**Tuning the elastic constant C11 of ZnTe (zinc blende) by pressure**

Find the pressure at which ZnTe (zinc blende) has an elastic constant C11 of 75.40 GPa, within 0.40 GPa. The runs use PBEsol in Quantum ESPRESSO 7.5. The search is restricted to 0, 0.5, 1, 1.5 and 2 GPa, since no other settings can be run.

At 2 GPa, the first run gives 81.18 GPa. Result of the first run: too high, at the end of the range. Hence the search continues on the one remaining side, with 1 GPa, which gives 77.37 GPa. By a straight line through the last two runs, the target lies at about 0.48 GPa. Running 0.5 GPa, the closest available, yields 75.13 GPa. The result meets the target 75.40 GPa within the tolerance, so no further run is needed.